**Adjusting share of P replaced by As to reach a set lattice parameter a in In4SbP3 (P-43m)**

For In4SbP3 (P-43m), the share of P replaced by As was sought at which the lattice parameter a equalled 6.09 Å to within 0.01 Å. The runs used PBEsol in VASP 6.6.1. The set of settings at which runs could be made was restricted to 0, 33.3, 66.7 and 100 %.

A first calculation was made at 66.7 %. The result was 6.15 Å. The result was too high. With only one point, the direction was unknown, so 33.3 % was tried next, and it gave 6.09 Å. The tolerance was met at this point, and the search ended.